Searching over the biaxial strain in the (0001) plane for a target volume per atom in Si5Ge3 (P3m1)

For Si5Ge3 (P3m1), which biaxial strain in the (0001) plane gives a volume per atom of 20.543 Å³, to within 0.030 Å³? Calculations with PET-MAD-S 1.6, run in UPET 0.3.1, will tell us. The runs are restricted to -1.5, -1, -0.5 and 0 %, and no other settings can be used.

Starting at 0 %, we obtain 21.075 Å³. The value so far is too high. Since stretching a crystal usually gives it more volume, the next setting should be −0.5 %, which gives 20.900 Å³. A straight line through the last two runs reaches the target at about −1.52 %. The nearest available setting is −1.5 %, which gives 20.558 Å³. That is within the tolerance, so the search finishes after three runs.